Target density among crystals that contain germanium

The search covers 13 crystals that contain germanium. Density is calculated successively with HISS in the unnamed code until a value within 0.3 g/cm³ of 7.8 g/cm³ is found. Mean atomic mass of the candidates, known in advance:

```
candidate,mean atomic mass (u)
NiSiGe (P4/nmm),53.1
Cd2Ge2As3P (C2),78.2
MnCd2Re5Ge4 (Cmmm),125.1
Re2SiGe (P2_1),118.3
WGe2 (I4/mmm),109.7
FeCoRuGe (P3m1),72.1
AlNi2Ge (P4/mmm),54.2
ZnGeO3 (R3c),37.2
Pd3Ge (I4/mcm),98.0
Ba2GeO4 (I4/mmm),58.8
ZnGeSb2 (I-42d),95.4
FeCo2Ge (Heusler),61.6
Co2SiGe (P2_1),54.6
```

The choice of the next candidate follows a trend seen in earlier results for crystals that contain germanium: a higher mean atomic mass mostly comes with a higher density. The first candidate is Co2SiGe. Its density is 8.4 g/cm³. The result exceeds the target. The next choice, NiSiGe, has a lower mean atomic mass of 53.1 u and gives 6.4 g/cm³. Since the value is below the target, AlNi2Ge is chosen for its higher mean atomic mass (54.2 u). Result: 7.7 g/cm³. This is the crystal being searched for, and the search ends.